This section searches 10 crystals with the zinc-blende structure for one with an elastic constant C12 of 55.77 GPa, within 4.00 GPa, calculating one candidate at a time with PET-MAD-S 1.6 in UPET. Earlier calculations give the following values of mean nearest-neighbour distance for the candidates.

```json
[
  {"candidate": "BAs", "mean nearest-neighbour distance (Å)": 2.0718},
  {"candidate": "AgTe", "mean nearest-neighbour distance (Å)": 2.7091},
  {"candidate": "CuO", "mean nearest-neighbour distance (Å)": 1.9348},
  {"candidate": "CuI", "mean nearest-neighbour distance (Å)": 2.6029},
  {"candidate": "SnC", "mean nearest-neighbour distance (Å)": 2.1867},
  {"candidate": "AlN", "mean nearest-neighbour distance (Å)": 1.8925},
  {"candidate": "CuTe", "mean nearest-neighbour distance (Å)": 2.5297},
  {"candidate": "CuS", "mean nearest-neighbour distance (Å)": 2.2368},
  {"candidate": "CuSe", "mean nearest-neighbour distance (Å)": 2.3524},
  {"candidate": "CuBr", "mean nearest-neighbour distance (Å)": 2.4455}
]
```

Earlier results for crystals with the zinc-blende structure show that those with a larger mean nearest-neighbour distance mostly have a lower elastic constant C12. This guides the choice of candidates.

The first candidate is CuI, with an elastic constant C12 of 40.48 GPa. For CuTe, chosen for its smaller mean nearest-neighbour distance of 2.5297 Å after a result that was too low, the calculation gives 57.27 GPa. With this crystal found, the search is complete after two runs.